## Which pressure gives the target lattice parameter a in V (bcc)

For V (bcc), the lattice parameter a is to be brought to 2.888 Å within 0.004 Å by choosing the pressure. Runs use PBEsol in the unnamed plane-wave code. Calculations are limited to 0, 4, 8, 12 and 16 GPa.

Starting at 0 GPa, the value comes out at 2.959 Å. 8 GPa is tried next because the value so far is too high and pressure usually shortens the lattice parameters. The result is 2.922 Å.

Drawing a straight line through the last two results puts the target near 15.4 GPa. At 16 GPa, the nearest available, the value is 2.889 Å. This is close enough, and the search ends.